## A target formation energy among crystals of space group Imm2

Which of 12 crystals of space group Imm2 has a formation energy of −1.471 eV/atom, to within 0.020 eV/atom? We calculate the formation energy with PBEsol+D3(BJ) in SIESTA 5.4.2, one candidate at a time. We already have the mean nearest-neighbour distance for each candidate from previous calculations:

```
candidate   mean nearest-neighbour distance (Å)
Ga2InP3                                   2.377
GaIn4Sb5                                  2.738
SrSi6N8                                   1.781
Ga2InSb3                                  2.659
Al7Sb4P3                                  2.501
Ga2InN3                                   1.976
GaIn4SbAs4                                2.574
Ga7Sb4P3                                  2.489
Ga2InAs3                                  2.472
AlIn2As2P                                 2.505
Ga3As2P                                   2.383
Al3As2P                                   2.392
```

For crystals of space group Imm2, previous results suggest that the formation energy is mostly higher where the mean nearest-neighbour distance is larger. The choice is guided by this.

1. We calculate Al7Sb4P3 first and obtain −0.180 eV/atom.
2. To bring the value down, we pick SrSi6N8, whose mean nearest-neighbour distance of 1.781 Å is smaller. This yields −1.472 eV/atom.

This is the crystal we were looking for, and the search ends here.